### Picking a crystal with a set Debye temperature from crystals of space group P31m

The aim is to find, among 13 crystals of space group P31m, a crystal with a Debye temperature of 1192.0 K within 30.0 K. Candidates are calculated one after another with PET-MAD-S 1.6 in UPET.

Below, the volume per atom of each candidate is given as found in earlier calculations.

```
candidate   volume per atom (Å³)
YIn5N6                    16.018
Zr3Hf3CN5                 11.930
SiGe6Sn5                  27.529
Si2SnC                    17.213
ScIn5N6                   15.423
Ga5SbAs6                  24.726
Zr3Hf3C5N                 12.626
TaNbC                     13.868
Al2Ga3InN6                11.633
AlB5P5N                   11.781
InB5N6                     7.113
Al3Ga2BN6                  9.830
Ga6SbAs5                  23.768
```

Earlier results for crystals of space group P31m show that those with a larger volume per atom mostly have a lower Debye temperature. This guides the choice of candidates.

1. First in line is Zr3Hf3CN5, with a calculated value of 573.3 K.
2. The result lies below the target. The next candidate therefore has a smaller volume per atom: InB5N6, at 7.113 Å³, which gives 1184.5 K.

The result is close enough to 1192.0 K, so this crystal is the one the search was looking for.